The task is to find which of 14 crystals of space group Pm that contain sulfur has a volume per atom of 27.839 Å³, within 0.500 Å³. The volume per atom is calculated for one candidate at a time with PBEsol in GPAW. The following table lists the candidates with their mean atomic masses, which are known beforehand.

| candidate | mean atomic mass (u) |
|---|---|
| Cd4SeS3 | 78 |
| CuAuBi2S4 | 101 |
| K2Y2S3O | 46 |
| Zn4SeS3 | 55 |
| Al4TeSeS2 | 47 |
| Zr3HfS8 | 59 |
| Mg2ZnCdSO3 | 38 |
| CdPbS2O6 | 48 |
| Cd4TeSe2S | 96 |
| Hg4SeS3 | 122 |
| ZnHg3TeSe2S | 123 |
| Al4C2SO | 23 |
| Al2In2SeS3 | 57 |
| Ge4Te2SeS | 82 |

Earlier results show that volumes per atom of crystals of space group Pm that contain sulfur mostly rise with their mean atomic masses. The choice of candidates follows this. The search starts with Hg4SeS3, which gives 26.456 Å³. Since the value is below the target, ZnHg3TeSe2S is chosen next for its higher mean atomic mass of 123 u. It yields 27.673 Å³. This meets the target of 27.839 Å³, so the search ends with this crystal after two runs.